Looking through crystals of space group R-3 for the right band gap

I went looking among 12 crystals of space group R-3 for one with a band gap of 1.115 eV (tolerance 0.200 eV), running VASP with rSCAN on one candidate after another. Before these calculations I had relaxed the crystal structures with PBEsol. For guidance I used the known mean atomic mass of each candidate, given in this table.

```
candidate   mean atomic mass (u)
Mg3TeO6                    29.65
AlRuBi2O6                  64.20
La2AlGaO6                  47.05
MgGeO3                     28.99
NaBiO3                     55.99
La2ZnNiO6                  49.79
Ge                         72.63
Al2O3                      20.39
SnPb6S7                   113.31
SnPb6Te7                  161.08
SnPb6Se7                  136.76
Mg6TeSeO12                 27.22
```

For crystals of space group R-3, previous results suggest that a higher mean atomic mass tends to mean a smaller band gap, and I picked candidates accordingly.

The first crystal I calculated was La2AlGaO6, which gave 4.878 eV.

The result exceeded the target, and a candidate with a higher mean atomic mass was chosen, SnPb6S7 at 113.31 u. This gave 0.306 eV.

Too low. Next I took Ge, whose mean atomic mass is lower (72.63 u), and got 0.000 eV.

With Ge I ended up further from the target, which the rule of thumb didn't predict. Other factors besides mean atomic mass must matter. I kept going. As the last result was too low, the search moved to a lower mean atomic mass and took La2ZnNiO6 (49.79 u), giving 1.214 eV.

That makes this the crystal I was after, matching 1.115 eV closely enough.